Among 9 crystals of four elements, we look for a shear modulus of 61 GPa, within 1 GPa. One candidate at a time, PET-OMat-S calculations in UPET give the shear modulus. Earlier calculations give the mean nearest-neighbour distance for every candidate, as the following table shows.

```
candidate    structure  mean nearest-neighbour distance (Å)
Al3GaSbAs3        Amm2                                2.512
TaNbAl2O8           Cm                                1.880
CoNi3RuSi10       Imm2                                2.343
Ge2SnTe2Se       P-3m1                                2.972
Ti2Fe4SnC         R-3m                                2.160
TiCo2PtSi4          Pm                                2.351
Zn2Cd4Se3S3       P3m1                                2.513
NaFeSb2O6           R3                                2.038
InBSbAs           P3m1                                2.296
```

For crystals of four elements, earlier results link a larger mean nearest-neighbour distance to a lower shear modulus in most cases, and we pick candidates accordingly.

1. We begin with Al3GaSbAs3 and obtain a shear modulus of 35 GPa.
2. We need a higher result, so we take NaFeSb2O6, with a smaller mean nearest-neighbour distance of 2.038 Å. The calculation gives 35 GPa.
3. The result is too low. Next comes TaNbAl2O8, whose mean nearest-neighbour distance is smaller at 1.880 Å, and it yields 78 GPa.

We close the search with three runs done and no hit. The wanted crystal should have a mean nearest-neighbour distance between 1.880 Å and 2.038 Å, according to the results and the search rule, but the list of untried candidates holds none in that range. The closest value belongs to TaNbAl2O8, at 78 GPa.